### Worked example: choosing from films with (10-10) faces by ionisation energy

Among 12 films with (10-10) faces, which one has an ionisation energy equal to 4.90 eV, to within 0.10 eV? We answer this by calculating the ionisation energy of candidates in turn, using PBE+D3(BJ) in CP2K. It should be borne in mind that the atomic positions and cell shapes come from a prior relaxation with PBEsol. We begin with the band gap of each candidate, known from previous calculations and set out below.

```
candidate          crystal structure                     film  band gap (eV)
GaAs(10-10)                 wurtzite                    6.9 Å            1.1
ZnO(10-10)                  wurtzite                   11.2 Å            0.9
Ba3Cl5F(10-10)                     –   14 Å, F at the surface            4.9
CdPbS2(10-10)                   R-3m                    4.6 Å            1.4
Ge3Sn(10-10)                   P-3m1         10.8 Å, H-capped            0.3
AlGa3In2N6(10-10)               P31m                    4.9 Å            0.8
BaCl2(10-10)                       –  14 Å, Cl at the surface            4.7
Al2GaInO6(10-10)               P-3m1                    8.2 Å            1.7
BaNaBi(10-10)                  P-62m                   14.8 Å            0.4
AlN(10-10)                  wurtzite                   13.5 Å            2.7
Ba3BrCl5(10-10)                    –  14 Å, Br at the surface            4.5
ZnTe(10-10)                 wurtzite                    7.4 Å            1.8
```

Earlier results for films with (10-10) faces show that those with a larger band gap mostly have a higher ionisation energy. We use this to guide the choice.

We begin with ZnTe(10-10), and its ionisation energy is found to be 5.13 eV.

That is too high, so we turn to a crystal with a smaller band gap: CdPbS2(10-10), whose band gap is 1.4 eV. It gives 5.16 eV.

Contrary to the rule of thumb, CdPbS2(10-10) takes us further from the target. Clearly the band gap does not settle the matter alone, and we continue. Since the value is too high, we choose GaAs(10-10), with a smaller band gap of 1.1 eV, and obtain 4.96 eV.

This crystal is therefore the one we wanted, found after three runs.